The target is a mean nearest-neighbour distance of 2.636 Å, within 0.030 Å, among 13 crystals of space group Pmm2. Calculations with PET-MAD-S 1.6+D3(BJ) in UPET 0.3.1 were done for one candidate at a time.

The mean atomic mass was already available for all the candidates and is listed below.

```
candidate    mean atomic mass (u)
MgZn2CdTeS3                  61.4
WMo3Se2S6                    68.5
AlInBiAs                    106.4
Mg2Zn2TeS3                   50.4
YAl2InN4                     39.2
YSc3Al2N6                    30.1
Mg4Te2SeS                    57.9
Cd4Te2SeS                   102.0
Al4SbAs2P                    51.3
AlB7P4N4                     17.7
AlB7As8                      43.9
Ti2BrN2Cl                    39.9
AlGa3Sb4                     90.4
```

Previous results indicate that, for crystals of space group Pmm2, those with a higher mean atomic mass tend to have a larger mean nearest-neighbour distance as well. I used this to select the candidates.

The search started with AlB7As8, giving a mean nearest-neighbour distance of 1.958 Å. As this is too low, a crystal with a higher mean atomic mass was needed, and Cd4Te2SeS, at 102.0 u, gives 2.649 Å. The result is within the tolerance of the target, which means this is the crystal being looked for. The search took two runs.